Using VASP 6.6.1 with PBEsol, we searched for the strain along [100] under uniaxial stress that brought the band gap of AlBN2 (Pmc2_1) to 4.19 eV, within a tolerance of 0.02 eV. Only the settings 0, +1, +2 and +3 % were available for the calculations.

The starting point was 0 %, with a result of 3.93 eV. With the first result too low at an end of the available range, all remaining candidates lay on a single side. +1 % was tried next and gave 4.06 eV.

A straight line through the last two runs reached the target at about +2.0 %. The nearest available setting, +2 %, gave 4.18 eV. The result was accordingly accepted as matching the target of 4.19 eV, and the search was stopped.

The runs were performed in the sequence given in the following table.

| strain (%) | band gap (eV) |
|---|---|
| 0 | 3.93 |
| 1 | 4.06 |
| 2 | 4.18 |